The question is which of 14 crystals of three elements has a formation energy of -0.53 eV/atom, within 0.08 eV/atom. The formation energy is calculated for one candidate at a time with SevenNet-0 in SevenNet 0.13.0. The mean atomic mass is already known for each candidate and is listed below.

| candidate | structure | mean atomic mass (u) |
|---|---|---|
| CuAg2Sn | P2_1/m | 99.5 |
| FeNi9Pt2 | Cmmm | 81.2 |
| Zn5PbSe6 | P3m1 | 84.0 |
| Si3SnO8 | P-4m2 | 27.6 |
| Zr3Mn3Bi2 | R32 | 107.1 |
| Al3In5O12 | P1 | 42.4 |
| GaNiPt6 | P4/mmm | 162.4 |
| TaWSi4 | Pmma | 79.5 |
| Cu3Ag3Sn2 | Pm | 94.0 |
| LiGaTe2 | R3m | 83.0 |
| ScInN2 | P-4m2 | 46.9 |
| ScGa2Ni2 | I4/mmm | 60.4 |
| Zn3CdO4 | P3m1 | 46.6 |
| TaVSi4 | C2/m | 57.4 |

Previous calculations on crystals of three elements mostly show a higher formation energy for those with a higher mean atomic mass. The search was guided accordingly.

The first candidate is Cu3Ag3Sn2, for which 0.03 eV/atom is obtained. With the result above the target, ScGa2Ni2 is calculated next, as its mean atomic mass of 60.4 u is lower. This yields -0.50 eV/atom. This crystal is therefore the one that was sought, and the search ends after two runs.